Determination of the strain along [111] under uniaxial stress at which CoSi (P2_13) attains a prescribed volume per atom

For CoSi (P2_13), the strain along [111] under uniaxial stress is sought at which the volume per atom equals 10.54 Å³ within a tolerance of 0.01 Å³. The calculations are done with PBEsol in Quantum ESPRESSO 7.5. Only the settings -1, 0, +1 and +2 % are available for the runs.

Starting at -1 %, the calculation gives 10.49 Å³. It is known that stretching a crystal usually gives it more volume. As the value so far is too low, the next setting lies on the side this indicates, and the run at +1 % gives 10.58 Å³. The straight line through the two most recent results meets the target at roughly +0.1 %. At 0 %, the nearest setting available, the result is 10.54 Å³. The result agrees with the target of 10.54 Å³ within the tolerance, so the search is complete after three runs.

All of the runs discussed above appear in the following table, in chronological order.

| strain (%) | volume per atom (Å³) |
|---|---|
| -1 | 10.49 |
| 1 | 10.58 |
| 0 | 10.54 |